Problem: at which biaxial strain in the (11-20) plane does the mean nearest-neighbour distance of ZnS (wurtzite) reach 2.336 Å, within 0.002 Å? We answer this with revPBE calculations in Quantum ESPRESSO. Calculations are available only at the following settings: -3.6, -2.4, -1.2 and 0 %.

At 0 %, the first result is 2.376 Å. Physics tells us that stretching a crystal usually moves its atoms apart. With the current value too high, the search moves to -1.2 %, which gives 2.361 Å. The linear estimate from the last two runs is about -3.2 %. Taking the nearest setting, -3.6 %, we find 2.335 Å. With this result inside the tolerance, the search ends after three runs.